Screening crystals that contain copper by maximum zone-centre phonon frequency without LO shift

Using PET-OMat-S in UPET, we search 10 crystals that contain copper for one with a maximum zone-centre phonon frequency without LO shift of 202.51 cm⁻¹, allowing a deviation of 10.00 cm⁻¹. Candidates are calculated one at a time. We already have the mean atomic mass for all candidates, as listed below.

```
candidate	structure	mean atomic mass (u)
InCuSeS	Cc	72.35
MgCuBi	P4/nmm	98.94
ZrTlCuN2	P-4m2	77.43
AlCoCuPt	P4mm	86.14
Cu2SiP2Cl2	Fmm2	41.15
In2Ni2Cu	P3m1	82.11
CuPb2S3	P-6	95.69
Ni3Cu3Sb2	Pmm2	76.28
CoCu3	C2/m	62.39
Cu3Pt7	C2	155.62
```

The choice of candidate is guided by earlier results for crystals that contain copper, in which a higher mean atomic mass mostly came with a lower maximum zone-centre phonon frequency without LO shift.

A first calculation for CuPb2S3 gives 298.06 cm⁻¹.

That is too high. Moving to a higher mean atomic mass, we take MgCuBi, whose mean atomic mass is 98.94 u. Its result is 196.45 cm⁻¹.

This crystal is the one we were looking for, so the search ends after two runs.